Let's find which biaxial strain in the (100) plane brings the volume per atom of LuScTa2O8 (P2) to 12.422 Å³, within 0.010 Å³. The calculations use MACE-MPA-0 in MACE. The set of possible runs is limited to -0.75, 0, +0.75 and +1.5 %.

At 0 %, the first calculation comes out at 12.326 Å³. The value so far is too low. We know that stretching a crystal usually gives it more volume, so the next setting should lie on the side that corrects this. That points to +1.5 %, which gives 12.504 Å³. If we draw a straight line through the last two runs, it reaches the target at about +0.81 %. The nearest setting we can use is +0.75 %, and that gives 12.417 Å³. Since this is within the tolerance of the target value, there is no need for another run.